Our aim was to find a candidate among 12 crystals of space group Pm with a minimum optical phonon frequency within 2 cm⁻¹ of 37 cm⁻¹. The calculations were done one crystal at a time in UPET with PET-OMat-S. For each candidate, the bulk modulus is known from previous calculations:

```
candidate    bulk modulus (GPa)
Si5PbN8                     149
Zn6Te3Se2S                   49
AlGa3BiAs3                   51
Ti2PdPtGe4                  116
Ti3VSi3Ge                   144
GaIn2TlSb4                   37
Ti2Mo2Si3Ge                 151
ZnCu3Se3S                    67
AlGa3SbAs3                   55
Fe3Co4Pd                    180
CuAg4PdSn2                   87
Al4TeSeS2                    33
```

Among crystals of space group Pm, earlier results show that a higher minimum optical phonon frequency is mostly found where the bulk modulus is higher. This guided our choice.

1. First we calculated Ti2PdPtGe4: 64 cm⁻¹.
2. The value is above the target, so we picked AlGa3SbAs3, which has a lower bulk modulus (55 GPa). Its result is 46 cm⁻¹.
3. Since this is too high, the next candidate should have a lower bulk modulus. We chose GaIn2TlSb4 (37 GPa) and got 25 cm⁻¹.
4. A linear estimate based on the last two results gives a bulk modulus of about 47 GPa. Of the remaining crystals, Zn6Te3Se2S is closest at 49 GPa, and its result is 38 cm⁻¹.

That is close enough, so this is the one.